Question: which of 12 crystals of four elements has a band gap of 1.32 eV, within 0.09 eV? The band gap is calculated with GLLB-SC in GPAW 26.7.0, one candidate at a time. Before these calculations, all structures had been relaxed with rev-vdW-DF2. For every candidate, the mean atomic mass is already known. It is listed below.

| candidate | structure | mean atomic mass (u) |
|---|---|---|
| GeBiSb3Te7 | P3m1 | 128 |
| BaSn2PbF8 | C2/m | 61 |
| GeSnBi4Se8 | C2/m | 119 |
| W3MoTe3S5 | Pm | 99 |
| ZnGeSn2O4 | Cm | 55 |
| ZrSn2SeS5 | P3m1 | 63 |
| Zr3Hf2Se3S7 | P3m1 | 73 |
| HgPbSeS | R3m | 130 |
| W2Mo2Te5S3 | Pm | 108 |
| WMoTe3Se | Pmm2 | 124 |
| SrPbPI | R3m | 113 |
| Ge8TeSe4S3 | Pm | 70 |

For crystals of four elements, earlier results indicate that the band gap is mostly smaller where the mean atomic mass is higher. The search uses this to decide which candidate to try. The first candidate is W3MoTe3S5. Its band gap is 1.20 eV. Below the target. A lower mean atomic mass is needed, so Zr3Hf2Se3S7 comes next, with 73 u. Its result is 1.15 eV. Zr3Hf2Se3S7 goes against the rule of thumb. Its result is further from the target. The mean atomic mass alone does not decide. The search continues. Since the value is too low, a candidate with a lower mean atomic mass is chosen next. This is Ge8TeSe4S3, whose mean atomic mass is 70 u, and its result is 1.27 eV. That matches 1.32 eV. Search done after three runs.